Target: a lattice parameter b of 3.8535 Å for Si (C2/m), within 0.0040 Å. The share of Si replaced by Ga is varied, and each run is calculated with r2SCAN in GPAW. Results can be obtained for 0, 3.12, 6.25 and 12.5 %, but not for intermediate or other settings.

A first run at 6.25 % gives 3.8194 Å. Since the value is too low and one point gives no direction, 3.12 % is tried next, giving 3.8427 Å. The step was too small. Going further, to 0 %, gives 3.8519 Å. This satisfies the target within tolerance, and the search ends.

Summary of all runs in order of execution:

| share replaced (%) | b (Å) |
|---|---|
| 6.25 | 3.8194 |
| 3.12 | 3.8427 |
| 0 | 3.8519 |